### Search over pressure for a target volume per atom in ZnH6C2 (P2_1/c)

Using the unnamed code with rVV10, runs for ZnH6C2 (P2_1/c) at different values of pressure are made until the volume per atom comes within 0.05 Å³ of 8.43 Å³. We can run at 1, 2, 3 and 4 GPa, with nothing in between.

A first run is made at 3 GPa and gives 8.10 Å³.

With the value too low and the fact that pressure lowers the volume per atom, 2 GPa is the next setting to run. It yields 8.43 Å³. That is within tolerance, so the search stops here.